# Finding the pressure that gives Zr2NO (R-3m) the wanted mean nearest-neighbour distance

Using SevenNet with SevenNet-l3i5, I searched for the pressure at which the mean nearest-neighbour distance of Zr2NO (R-3m) comes to 2.249 Å, within 0.001 Å. The runs are limited to the following settings: 0, 2.5, 5, 7.5 and 10 GPa.

The first calculation, at 5 GPa, gives 2.262 Å. Pressure usually brings the atoms closer together. Given that the value is too high, 7.5 GPa is the sensible next setting, and it gives 2.256 Å. Drawing a straight line through the last two results puts the target near 10.4 GPa. I ran the nearest setting, 10 GPa, and got 2.249 Å. Good enough. The search ends here, after three runs in total.